### Selection from crystals of the NiAs type by Fermi velocity

To identify which of 15 crystals of the NiAs type has a Fermi velocity of 4.649 ×10⁵ m/s, within 0.300 ×10⁵ m/s, candidates are calculated singly with PBE in the unnamed code. Known values of mean atomic mass for all candidates are given below.

| candidate | mean atomic mass (u) |
|---|---|
| NbS | 62.48 |
| MoP | 63.46 |
| RhSn | 110.81 |
| MoC | 53.98 |
| CdAs | 93.67 |
| TiCu | 55.71 |
| TiSb | 84.81 |
| InBi | 161.90 |
| TaSb | 151.35 |
| CoTe | 93.27 |
| MnSb | 88.35 |
| CoO | 37.47 |
| NiBi | 133.84 |
| InSb | 118.29 |
| NiP | 44.83 |

Among crystals of the NiAs type, those with a higher mean atomic mass have mostly had a higher Fermi velocity in earlier results, and the search uses this as a guide. The first candidate is RhSn, with a calculated Fermi velocity of 7.952 ×10⁵ m/s. The result is too high. The next candidate, TiCu, has a lower mean atomic mass (55.71 u) and gives 1.589 ×10⁵ m/s. The linear estimate from the last two results is a mean atomic mass of about 82.21 u. TiSb, with 84.81 u, is the nearest remaining candidate. Its result is 2.428 ×10⁵ m/s. This is below the target, so the next candidate has a higher mean atomic mass: CdAs, with a mean atomic mass of 93.67 u. It gives 7.601 ×10⁵ m/s. From a straight line through the last two results, the target corresponds to a mean atomic mass of about 88.61 u. The nearest candidate left is MnSb, with 88.35 u. It gives 4.801 ×10⁵ m/s. This crystal therefore meets the criterion, and the search stops after five runs.